**Searching crystals of space group I-4m2 for a target lattice parameter a**

The question here is which of the 10 crystals of space group I-4m2 comes to a lattice parameter a of 4.142 Å, to within 0.020 Å. Calculations are done one candidate at a time, with MS2 in GPAW 26.7.0.

The candidates and their previously known mean atomic mass are listed here.

\begin{tabular}{lr}
\hline
candidate & mean atomic mass (u) \\
\hline
Al2GaP3 & 36.10 \\
AlIn2P3 & 58.26 \\
Cd2PbSe3 & 111.49 \\
GaB2P3 & 30.71 \\
AlGa2P3 & 43.23 \\
Al3SbAs2 & 58.76 \\
ZrHfSe4 & 97.60 \\
Ga3SbAs2 & 80.13 \\
ZnCd2Se3 & 87.85 \\
In3SbAs2 & 102.68 \\
\hline
\end{tabular}

Among crystals of space group I-4m2, a higher mean atomic mass has mostly gone with a larger lattice parameter a in earlier results. The search used this as a guide.

The search begins with Cd2PbSe3, whose lattice parameter a comes out at 4.427 Å. With the result too high, the next choice is ZrHfSe4, which has a lower mean atomic mass (97.60 u). The calculation gives 5.297 Å. The rule of thumb fails for ZrHfSe4: its result is further from the target than before. Mean atomic mass therefore cannot be the only factor, and the search continues. To bring the value down, a candidate with a lower mean atomic mass is needed. GaB2P3, whose mean atomic mass is 30.71 u, gives 3.384 Å. Taking the last two results as points on a straight line places the target at a mean atomic mass near 57.21 u. With 58.26 u, AlIn2P3 is the nearest remaining candidate. It gives 4.059 Å. On a linear estimate the target corresponds to a mean atomic mass of about 61.65 u. Among those left, Al3SbAs2 lies closest with 58.76 u. Its result is 4.134 Å. As this is close enough to the target of 4.142 Å, no further crystals were examined.